## Searching films with (100) faces for a wanted surface energy

Among 15 films with (100) faces, we look for one that reaches a surface energy of 0.943 J/m², within 0.060 J/m², calculating each candidate with PET-OMat-S+D3(BJ) in UPET.

The table below lists the mean nearest-neighbour distance of every candidate, taken from earlier calculations.

| candidate | crystal structure | film | mean nearest-neighbour distance (Å) |
|---|---|---|---|
| HgCdTe2(100) | Pmn2_1 | 9.2 Å | 2.795 |
| MgCd2Se3(100) | I-4m2 | 8.6 Å | 2.578 |
| Ag2S(100) | Cmcm | 9.3 Å | 2.453 |
| TiBrCl(100) | P4/nmm | 11.5 Å | 2.585 |
| Na3VO4(100) | I-42m | 10.0 Å | 1.927 |
| NbP(100) | I4_1md | 6.7 Å | 2.460 |
| AlGa4As5(100) | I-4 | 18.0 Å | 2.474 |
| Ga6Sb2AsP3(100) | C2 | 18.4 Å | 2.423 |
| GaIn2P3(100) | I-4m2 | 6.1 Å | 2.462 |
| KMgAs(100) | P4/nmm | 9.2 Å | 2.848 |
| Ga2In3P5(100) | C2 | 9.0 Å | 2.436 |
| GeSnO4(100) | Cmmm | 9.7 Å | 1.922 |
| Cd5Te2Se3(100) | Imm2 | 4.5 Å | 2.640 |
| ZnCd2S3(100) | C2 | 18.0 Å | 2.388 |
| LiSiNO(100) | Pca2_1 | 5.2 Å | 1.682 |

Among films with (100) faces, a larger mean nearest-neighbour distance mostly goes with a lower surface energy, as earlier results show. The search uses this to choose its candidates.

The first candidate, ZnCd2S3(100), gives 0.594 J/m².

This is too low, so the next candidate has a smaller mean nearest-neighbour distance: GeSnO4(100), with 1.922 Å. It gives 1.365 J/m².

A larger mean nearest-neighbour distance should bring the value down, so we try Na3VO4(100) (1.927 Å) and find 0.953 J/m².

This crystal is therefore the one the search looks for.